Search over biaxial strain in the (111) plane for SiC (zinc blende). Target volume per atom: 10.673 Å³ ± 0.030 Å³. Method PBEsol, program SIESTA. The grid of settings is fixed at -1, 0, +1 and +2 %, so every run has to use one of these.

Starting at 0 %: 10.486 Å³.

As stretching a crystal usually gives it more volume, a value that is too low calls for a step toward +2 %. That run gives 10.866 Å³.

Straight-line estimate: +1.0 %. Next run at +1 %, the nearest available, returns 10.675 Å³.

The target is met within tolerance after three runs. No further runs.